I looked for a crystal among 9 crystals that contain bismuth whose minimum direct gap is 1.68 eV to within 0.07 eV, computing one at a time with LDA in GPAW. The structures were relaxed with r2SCAN beforehand. The table gives the mean atomic mass, known beforehand for all candidates.

| candidate | structure | mean atomic mass (u) |
|---|---|---|
| Rb2AgBiCl6 | Fm-3m | 70 |
| BiPS4 | Cmcm | 61 |
| NaSn2BiO6 | P4/mmm | 57 |
| ScInBi2O6 | R3 | 67 |
| Tl3BiSe3 | R3m | 151 |
| CuBiS2 | R-3m | 84 |
| CuBiSeO | P4/nmm | 92 |
| InAu2BiO4 | P-3m1 | 98 |
| Cs2AgBiBr6 | Fm-3m | 106 |

Among crystals that contain bismuth, those with a higher mean atomic mass have mostly had a smaller minimum direct gap in earlier results. That guides which candidate to try.

1. Rb2AgBiCl6 goes first and gives a minimum direct gap of 2.60 eV.
2. Above the target. A higher mean atomic mass is tried with Cs2AgBiBr6 (106 u), which gives 2.14 eV.
3. A linear estimate from the last two points gives a mean atomic mass of about 142 u. Tl3BiSe3 (151 u) is nearest and gives 0.88 eV.

The search stops here with no candidate found. Both the data so far and the guiding rule point to a mean atomic mass between 106 u and 151 u. No untried crystal has one in that range. The closest after three runs was the value for Cs2AgBiBr6, 2.14 eV.